**Finding the pressure that gives Zr2Ti3N5 (R-3m) a chosen lattice parameter c**

The question here is which pressure brings the lattice parameter c of Zr2Ti3N5 (R-3m) to 37.8994 Å, with a tolerance of 0.0100 Å. The runs were done with PET-OMat-S in UPET 0.3.1. We can run the calculations at 0, 1.5, 3, 4.5 and 6 GPa, and at no other settings.

The first run, at 0 GPa, gives 37.9629 Å. The value so far is too high. Since pressure usually shortens the lattice parameters, the next run uses 1.5 GPa, which gives 37.8939 Å. This is within the tolerance, so the search ends here.